Calculations with PBE in the unnamed code are used to find the strain along [100] under uniaxial stress at which the uniaxial stress of TiTaNb5Ru7 (Amm2) equals −5.73 GPa to within 0.50 GPa. No settings other than -2, -1, +1 and +2 % can be run.

Starting at −1 %, the result is −2.93 GPa.

The result so far is too high, and more stretching needs more tensile stress. On that basis the search continues with −2 %, which returns −5.99 GPa.

The search ends here, since the result is close enough to the target. Total: two runs.

Exactly −5.73 GPa would correspond to about −1.92 %, by interpolation between runs.